The band gap of BeS (zinc blende) is to be brought to 2.80 eV, within 0.02 eV, by choosing the strain along [001] under uniaxial stress. PBE calculations in the unnamed plane-wave code are used. The possible settings are -3, -2, -1 and 0 %. Values between them were not calculated.

The first run, at -1 %, gives 3.03 eV. This is too high. One run does not show which way to go. A second run is made at -3 %. It gives 2.79 eV. The value is within the tolerance of the target, so the search stopped. An interpolation between the runs places exactly 2.80 eV at about -2.92 %.